A target band gap among crystals that contain sulfur

Which crystal, of 13 crystals that contain sulfur, reaches a band gap of 2.349 eV, within 0.100 eV? Candidates are calculated singly with PBE0 in Quantum ESPRESSO. All geometries come from an earlier relaxation with PBEsol.

The mean atomic mass of each candidate is already known:

```
candidate,structure,mean atomic mass (u)
BeS,zinc blende,21
SrS,rock salt,60
BaS,rock salt,85
ZnS,zinc blende,49
MgS,zinc blende,28
CaS,rock salt,36
MgBeHgS3,P3m1,55
KLiH2S2,P-4m2,19
MgZnHgS3,P3m1,64
MgCdHgS3,P3m1,72
BeS,wurtzite,21
BPS4,I-4,28
MgS,rock salt,28
```

Earlier results for crystals that contain sulfur show that those with a higher mean atomic mass mostly have a smaller band gap. This guides the choice of candidate. Starting with CaS gives 4.029 eV. Since the value is too high, MgCdHgS3 is tried next for its higher mean atomic mass of 72 u. It gives 2.322 eV. That matches 2.349 eV within the tolerance. The search stops after two runs.